Picking one of the crystals that contain gallium by its minimum direct gap

This section searches 9 crystals that contain gallium for one with a minimum direct gap of 2.104 eV. A deviation of 0.100 eV is allowed. Each candidate is calculated separately with G0W0@PBE in VASP. The structures used here come from an earlier relaxation with LDA. The mean atomic mass is already known for every candidate. It is listed in the table below.

| candidate | structure | mean atomic mass (u) |
|---|---|---|
| LiGaO2 | P6_3/mmc | 27.17 |
| GaIn2BiO6 | R3 | 60.43 |
| Ga3AlN4 | P-43m | 36.52 |
| Al3GaO6 | R3 | 24.67 |
| Ga2InN3 | P3m1 | 49.38 |
| GaP | wurtzite | 50.35 |
| YAl4GaN6 | P3m1 | 29.22 |
| Ga4AsP3 | Pmm2 | 55.84 |
| GaAlAs2 | P-4m2 | 61.64 |

Earlier results for crystals that contain gallium show a trend. Those with a higher mean atomic mass mostly have a smaller minimum direct gap. We use this to guide the choice. I started with LiGaO2. The calculation gives 4.795 eV. Since the value is too high, the search moves to a higher mean atomic mass. The next candidate is Ga2InN3, with 49.38 u. It gives 1.226 eV. The value lies below the target. A crystal with a lower mean atomic mass is therefore next. This is Ga3AlN4, at 36.52 u. The result is 3.862 eV. After three runs, no matching crystal was found. The search rule and the earlier results set the expected mean atomic mass between 36.52 u and 49.38 u. However, no untried candidate has a mean atomic mass in this interval. The nearest result belongs to Ga2InN3, with a value of 1.226 eV.